Ba2TiPbO6 (P4/mmm): the pressure required for a given density

Calculations with MACE-MPA-0 in MACE 0.3.16 were used to find the pressure at which Ba2TiPbO6 (P4/mmm) has a density of 7.185 g/cm³, within 0.020 g/cm³. The answer has to be looked for among 0, 2.5, 5 and 10 GPa, since runs are possible at these settings only.

The search was started at 0 GPa, where 7.043 g/cm³ was obtained. It is known that pressure raises the density. With the current value too low, the search was therefore moved to 5 GPa, where 7.306 g/cm³ was found. By a linear estimate through the last two runs, about 2.7 GPa would be needed. At 2.5 GPa, the nearest setting available, 7.180 g/cm³ was obtained. The tolerance is met by this value, so the search was concluded.